Biaxial strain in the (010) plane needed to reach a target band gap in ZrHfO4 (Pc)

We look for the biaxial strain in the (010) plane at which the band gap of ZrHfO4 (Pc) equals 3.88 eV, allowing a tolerance of 0.01 eV. The answer comes from calculations with PBE in VASP. The data set covers the settings 0, +0.75, +1.5 and +2.25 % and no others.

A first calculation at 0 % yields 3.95 eV. The search began at one boundary of the settings, where the value proved too high. Moving to the only side left, it tries +1.5 % and finds 3.81 eV. A straight line through the last two runs reaches the target at about +0.75 %. The nearest available setting is +0.75 %, which gives 3.88 eV. Since this lies within the tolerance, the search is finished.